We look for the share of S replaced by Br at which CdS (wurtzite) has a lattice parameter c of 6.877 Å. A deviation of up to 0.010 Å is accepted. Each run is a PBE calculation with Quantum ESPRESSO 7.5. Only the settings 0, 5.56, 12.5 and 25 % are available for runs.

The search begins at 12.5 %, with a result of 6.991 Å. The value is above the target. To find the direction, a second run is made at 0 %. The result is 6.831 Å. A straight line through the last two runs reaches the target at about 3.6 %. The nearest available setting is 5.56 %, which gives 6.903 Å. 0 % and 5.56 % are neighbours among the available settings. Their results bracket the target of 6.877 Å. Neither result is close enough. The better of the two is 5.56 %, which gives 6.903 Å. On a straight line between them, the target would sit at about 3.6 %.